Finding the strain along [001] under uniaxial stress that gives Al3Sb2As (Cmcm) the uniaxial stress we want

We run VASP 6.6.1 with PBEsol on Al3Sb2As (Cmcm) and change the strain along [001] under uniaxial stress until the uniaxial stress lands on 1.129 GPa, within 0.200 GPa. We can only run calculations at -2.4, -1.2, +1.2 and +2.4 %, so those are the settings we have to work with.

At −2.4 %, our first calculation gives −2.001 GPa.
Right now we are too low. Here the physics helps: more stretching needs more tensile stress. That points us to +1.2 %, which gives 1.036 GPa.
That falls inside the tolerance around the target, and we are done after two runs.